Which pressure brings the lattice parameter c of TiSnO3 (Amm2) to a set value?

You vary the pressure for TiSnO3 (Amm2) until its lattice parameter c comes to 5.539 Å within 0.010 Å. The calculations run in GPAW 26.7.0 with PBEsol. For this task, you pick your runs from 0, 2.5, 5 and 10 GPa and from nothing else.

At 0 GPa, the first calculation yields 5.782 Å. So far the result is too high. We know that pressure usually shortens the lattice parameters. This tells us which side to search, and the next run uses 2.5 GPa, which gives 5.701 Å. That step helps but falls short, so you go on to 10 GPa, which yields 5.545 Å. This lies within the tolerance, so the search stops.